# Setting the share of Sb replaced by Bi to reach a chosen longitudinal speed of sound in MgAgSb (half-Heusler)

The aim is to find the share of Sb replaced by Bi that gives MgAgSb (half-Heusler) a longitudinal speed of sound of 3.246 km/s, to within 0.030 km/s. We run calculations with PET-OMAD-S in UPET to find it. Only the following settings are possible for the runs: 0, 25, 50, 75 and 100 %.

At 100 %, the first run gives 3.051 km/s. The search started at one end of the range, and the result was too low. That leaves only the settings on one side. I chose 75 % for the next run. The result was 3.188 km/s. The last step went the right way, but not far enough. So we go further, to 50 %. This gives 3.341 km/s. The settings 50 % and 75 % are neighbours. The target of 3.246 km/s lies between their results. Neither result is within the tolerance. The closest one is 75 %, with 3.188 km/s. A straight line between the two results reaches the target at about 66 %.

Here are all the runs, from first to last.

```
share replaced (%)	longitudinal speed of sound (km/s)
100	3.051
75	3.188
50	3.341
```